# Matching a target band gap within crystals of space group Pmn2_1 that contain sulfur

Target: a band gap of 1.536 eV, within 0.040 eV. Candidates: 8 crystals of space group Pmn2_1 that contain sulfur. Each is calculated in turn with r2SCAN in the unnamed plane-wave code. Known values of the formation energy from earlier calculations are listed for all candidates.

| candidate | formation energy (eV/atom) |
|---|---|
| ZnAg2SiS4 | -0.6199 |
| Ag3PS4 | -0.2859 |
| MgCu2SiS4 | -0.8662 |
| Ag3AsS4 | -0.1726 |
| ZnAu2SiS4 | -0.4495 |
| FeTeS | -0.2093 |
| Zr2SO3 | -3.0184 |
| ZnCu2SiS4 | -0.6965 |

Earlier results cover crystals of space group Pmn2_1 that contain sulfur. Within this group, the band gap is mostly smaller when the formation energy is higher. This trend guides the next choice. MgCu2SiS4 is calculated first. It gives 2.217 eV. The last result is too high. A crystal with a higher formation energy is next. This is Ag3AsS4, with a formation energy of -0.1726 eV/atom. It gives 0.844 eV. A linear estimate from the last two results gives a formation energy of about -0.5222 eV/atom. The closest remaining candidate is ZnAu2SiS4, with -0.4495 eV/atom. Its result is 1.825 eV. Linear estimate: formation energy of about -0.3679 eV/atom. Nearest remaining candidate: Ag3PS4, at -0.2859 eV/atom. Result: 1.513 eV. The tolerance is met. This crystal is the result of the search.